The aim of this part is to find the biaxial strain in the (0001) plane at which the density of Zr3Mo3Bi2 (R32) reaches 10.40 g/cm³, to within 0.02 g/cm³, using PBE calculations in VASP 6.6.1. Only the settings -3, -2, -1 and 0 % were available for the runs.

I started with a run at 0 %, which gives 10.20 g/cm³. Physics gives a clear hint here: stretching a crystal usually lowers its density. With the value too low, the next setting to try was -1 %, and it produced 10.28 g/cm³. Since the last change moved the value the right way but not far enough, I went further to -2 %, where the result is 10.37 g/cm³. Because the last step was in the right direction but too small, -3 % was tried next, further along, and it gives 10.45 g/cm³. Neither -3 % nor -2 % meets the tolerance, although the target of 10.40 g/cm³ lies between their results and the two settings are neighbours. The closest result is 10.37 g/cm³, from -2 %. Drawing a straight line between both results gives about -2.4 % for the target.